## Search over biaxial strain in the (001) plane for a target band gap of SnO2 (rutile)

The aim was to find the biaxial strain in the (001) plane at which the band gap of SnO2 (rutile) reached 0.71 eV, within 0.01 eV. Each run was a PBE calculation in VASP. The settings open to the runs were limited to -1.5, -1, -0.5 and 0 %.

The search began at 0 %, which gave 0.63 eV. Starting from an extreme setting gave a value that was too low. With every remaining setting on one side, -0.5 % was tried next, and the result was 0.67 eV. The straight line through the two latest points met the target at about -1.00 %. At -1 %, the nearest available setting, the result was 0.71 eV. The result matched the target of 0.71 eV within the tolerance, and no further runs were made.